ScAlIn4N6 (P3m1): finding the pressure that gives the wanted minimum direct gap

Goal for ScAlIn4N6 (P3m1): find the pressure that gives a minimum direct gap of 0.88 eV, to within 0.01 eV. Runs are done in CP2K at the LDA level. Calculations are limited to 0, 5, 10, 15 and 20 GPa.

Starting at 10 GPa, the calculation gives 0.96 eV. Since the value is too high and the trend is unknown, a test run follows at 20 GPa: 1.06 eV. On a linear estimate the target lies at about 2.0 GPa. The closest setting that can be run is 0 GPa: 0.79 eV. A straight line through the last two runs reaches the target at about 6.7 GPa. The nearest available setting is 5 GPa, which gives 0.88 eV. Target reached, and the search ends after four runs.